Target: formation energy of -1.02 eV/atom (tolerance 0.08 eV/atom). Candidates: 13 crystals that contain silver. Method: PBE+U, VASP, one candidate per run. Known values of mean atomic mass for all candidates:

```
candidate    structure  mean atomic mass (u)
RbCoAgO2          Cccm                  56.9
Mn3GaAg2O8        P2/c                  41.3
CaV2Ag2O7       I4/mmm                  39.1
Eu5AgSn3      P6_3/mcm                 136.0
CrAg4F7          F-43m                  51.4
Hf2CoAgF11        C2/m                  48.9
Gd3Ag3Pt           R-3                 141.5
TiCrAg2O4         Imma                  47.4
VAlAg2O4          Imma                  44.7
Rb2Fe3AgF12       C2/m                  37.5
KMn2Ag7O6         C2/m                  62.5
VCdAgF6          P-31c                  42.8
RbFeAg2O3         Pnma                  57.9
```

Trend used for selection, valid for crystals that contain silver: a higher mean atomic mass usually goes with a higher formation energy, according to earlier results. The first candidate is CaV2Ag2O7. Its formation energy is -1.94 eV/atom. Below target. A candidate with a higher mean atomic mass is taken: KMn2Ag7O6, mean atomic mass = 62.5 u, giving -0.75 eV/atom. Linear estimate from the last two results: mean atomic mass ≈ 57.2 u. Nearest remaining candidate: RbCoAgO2 (56.9 u), result -0.97 eV/atom. With -0.97 eV/atom, RbCoAgO2 meets the target of -1.02 eV/atom after three runs.